Among 11 crystals of two elements, we look for a longitudinal speed of sound of 3.1 km/s, allowing 0.1 km/s. Candidates are calculated one after another with PET-OMat-S in UPET.

We list the known mean atomic mass for each candidate here.

| candidate | structure | mean atomic mass (u) |
|---|---|---|
| Ge5C3 | P3m1 | 50 |
| YSb | NiAs type | 105 |
| Ta3As5 | Pmmm | 115 |
| SnSe | rock salt | 99 |
| Nb2C | CdI2 type | 66 |
| Al5Ni | C2/m | 32 |
| TaCo5 | C2/m | 79 |
| MnAu5 | Cmmm | 173 |
| La3In | Cu3Au type | 133 |
| InNi3 | Pmmm | 73 |
| InSb | zinc blende | 118 |

In earlier results for crystals of two elements, candidates with a higher mean atomic mass were mostly those with a lower longitudinal speed of sound. This informs which one we try next.

Nb2C comes first, and its longitudinal speed of sound is 6.5 km/s. To bring the value down, the search moves to a higher mean atomic mass and takes MnAu5 (173 u), which gives 3.1 km/s. This crystal fits the search, and no further candidates need to be checked.